# Finding the right pressure for a chosen density in KCaZrTaO6 (F-43m)

Calculations with SevenNet-l3i5, run in SevenNet, are used here to find the pressure that brings the density of KCaZrTaO6 (F-43m) to 5.393 g/cm³ within 0.010 g/cm³. Here the choice is restricted: a run can be set up at 0, 2, 4, 6 and 8 GPa, but nowhere else.

The first run, at 8 GPa, gives 5.632 g/cm³. It is well established that pressure raises the density. Given that the current value is too high, 4 GPa is the natural next choice, and it yields 5.515 g/cm³. Going by a straight line through the last two runs, the target should be near -0.2 GPa. The nearest setting, 0 GPa, produces 5.391 g/cm³. With that, the target of 5.393 g/cm³ is met within the tolerance after three runs.